Calculations with HSE06, performed in Quantum ESPRESSO 7.5, are used to find the strain along [001] under uniaxial stress at which BaO2 (I4/mmm) has a band gap of 3.787 eV, allowing a deviation of 0.006 eV. All structures had first been relaxed using r2SCAN, and these calculations start from the relaxed geometries. Calculations are available only at the settings -0.75, 0, +0.75 and +1.5 %.

The search begins at +1.5 %, where the result is 3.805 eV. First run: extreme setting, value too high. Only the settings on one side remain, so +0.75 % comes next. Result: 3.776 eV. Although the target of 3.787 eV lies between the results for +0.75 % and +1.5 %, which are adjacent settings, neither result is within the tolerance. Of the two, +0.75 % comes closest, giving 3.776 eV. Interpolating linearly between them, the target would be reached at about +1.03 %.